Searching over the pressure for a chosen density of Mg2Zn5O7 (R3m)

At what pressure does Mg2Zn5O7 (R3m) get a density of 4.99 g/cm³, within 0.02 g/cm³? Calculations with PET-OMAD-S+D3(BJ) in UPET 0.3.1 answer that. Keep in mind that calculations could only be done for 0, 4, 8, 12 and 16 GPa.

First try: 8 GPa, which gives 5.24 g/cm³. So far the result is too high, and pressure raises the density. That points to 0 GPa, and running it gave 4.98 g/cm³. With that, the target is met within tolerance and no further runs are needed.